# Screening crystals that contain gallium for a chosen density

Which of 10 crystals that contain gallium has a density of 3.99 g/cm³, within 0.09 g/cm³? The density is calculated with PET-MAD-S 1.6 in UPET, one candidate at a time. The mean atomic mass of each candidate is already known:

| candidate | structure | mean atomic mass (u) |
|---|---|---|
| Sc3Al2GaN6 | Amm2 | 29 |
| AlGaIn2Sb2As2 | Pm | 90 |
| Zn4GaInOs2 | R-3m | 103 |
| Sc5GaN6 | Cm | 32 |
| Ga2BiSb | P-4m2 | 118 |
| AlGa5As3P2N | Pm | 56 |
| Y4AlGa3N8 | P-4 | 44 |
| GaInCu2Te4 | I-4 | 103 |
| GaBAsP | P3m1 | 47 |
| Ga5Sb4As | Cm | 91 |

Among crystals that contain gallium, a higher mean atomic mass mostly goes with a higher density, according to earlier results. The search uses this. The first result, for Y4AlGa3N8, is 5.22 g/cm³. The value is too high, so Sc3Al2GaN6 is tried next for its lower mean atomic mass of 29 u. It gives 4.01 g/cm³. That meets the target of 3.99 g/cm³, and the search stops after two runs.